**Finding the pressure that gives Cs2LiYCl6 (Fm-3m) the wanted mean nearest-neighbour distance**

So here's the problem: for Cs2LiYCl6 (Fm-3m), what pressure gives a mean nearest-neighbour distance of 2.818 Å, to within 0.010 Å? We'll work it out with PET-OMat-S+D3(BJ) calculations in UPET 0.3.1. The set of possible runs is limited to 0, 1.5, 3 and 6 GPa.

Starting at 6 GPa, the result is 2.619 Å. The value so far is too low. We know that pressure usually brings the atoms closer together, so the next setting should lie on the side that corrects this. That points to 3 GPa, which gives 2.693 Å. We moved in the right direction but fell short, so the next run is further on, at 0 GPa, giving 2.811 Å. That meets the target of 2.818 Å within the tolerance. The search took three runs in total.